Problem: at which pressure does the lattice parameter a of WS2 (P6_3/mmc) reach 3.129 Å, to within 0.001 Å? This is answered by calculations with PBE+D3(BJ) in GPAW. The available settings are 0, 1, 2 and 3 GPa. Runs cannot be performed anywhere else.

We start at 0 GPa and obtain 3.153 Å. So far the result is too high, and pressure usually shortens the lattice parameters. This points to 2 GPa, where we obtain 3.136 Å. A linear estimate from the last two runs puts the target near 2.8 GPa. We take the closest setting, 3 GPa, and obtain 3.129 Å. The result agrees with the target of 3.129 Å within the tolerance, so no further runs are needed.